Search for a specified mean nearest-neighbour distance in crystals of four elements

Which of 13 crystals of four elements has a mean nearest-neighbour distance of 2.647 Å, within 0.020 Å? We answer this by calculating the mean nearest-neighbour distance of one candidate after another with OFR2 in VASP 6.6.1. For each candidate, the mean atomic mass is available in advance, as listed below.

```
candidate    structure  mean atomic mass (u)
Zr4PdPt3Ge4      P-43m                 112.3
HfTi2MoN4         Pmm2                  53.3
ZrTaNb2N4         P3m1                  64.3
Mg2Zn2CdTe5      I-4m2                  93.0
InCdPS             R3m                  72.6
Ba3CaRu2Se9      P-3m1                  91.0
BeCu2GeSe4         I-4                  65.6
CoNiPtSi6         P3m1                  53.5
Ti4PdPt3Ge4      P-43m                  97.8
Ba2HfTiO6        Fm-3m                  59.7
Ba2NbAlO6        Fm-3m                  49.1
Cu2HgSnTe4        Fmm2                 119.6
ZrTiCN             R3m                  41.3
```

The choice of candidates follows a trend from earlier results for crystals of four elements: a higher mean atomic mass mostly comes with a larger mean nearest-neighbour distance.

1. The calculation begins with Ti4PdPt3Ge4 and yields 2.556 Å.
2. Being below the target, the result calls for a higher mean atomic mass. The next candidate, Zr4PdPt3Ge4 at 112.3 u, gives 2.649 Å.

It is the crystal that was looked for, and the search ends here.